### Tuning the density of Ge3Sn2 (R-3m) by biaxial strain in the (0001) plane

The question is which biaxial strain in the (0001) plane brings the density of Ge3Sn2 (R-3m) to 5.045 g/cm³, within 0.010 g/cm³. Each run uses PBE in CP2K 2026.2. The search is limited to runs at -1.6, -0.8, 0, +0.8 and +1.6 %.

Run one: 0 %, with 5.168 g/cm³. It is known that stretching a crystal usually lowers its density. With the current value too high, the next setting is +0.8 %, giving 5.103 g/cm³. The last two runs, joined by a straight line, point to about +1.51 %. +1.6 % is the closest available and gives 5.040 g/cm³. That meets the target of 5.045 g/cm³ within tolerance. The search stops here, after three runs.